I looked for the strain along [0001] under uniaxial stress at which Zn2TeSe (P3m1) has a volume per atom of 26.70 Å³, allowing 0.02 Å³ either way, using PBE in VASP. The calculations can only be carried out at 0, +1, +2 and +3 %, so the answer is limited to these settings.

I began at 0 %, which gave 26.56 Å³. With the result too low, I relied on the fact that stretching a crystal usually gives it more volume. That points towards +1 %, which gave 26.71 Å³. With this result the target is met within the tolerance, after two runs.